**Ni2Pt2Si3Ge (Pm): setting the volume per atom by varying the biaxial strain in the (001) plane**

The aim is to find the biaxial strain in the (001) plane that brings the volume per atom of Ni2Pt2Si3Ge (Pm) to 13.53 Å³, with a tolerance of 0.02 Å³. Runs were done with PBEsol in VASP 6.6.1. Apart from -1.6, -0.8, 0, +0.8 and +1.6 %, no settings are accessible to the runs.

The first run, at 0 %, gives 13.71 Å³.

The value so far is too high. Since stretching a crystal usually gives it more volume, the next run uses -0.8 %, which gives 13.61 Å³.

From a straight line through the two most recent results, the target should be met near -1.44 %. The run was made at -1.6 %, the nearest possible setting, giving 13.52 Å³.

The result is close enough to the target of 13.53 Å³, and three runs were needed in total.

The table below lists every run mentioned above, in the sequence in which the runs were made.

| strain (%) | volume per atom (Å³) |
|---|---|
| 0 | 13.71 |
| -0.8 | 13.61 |
| -1.6 | 13.52 |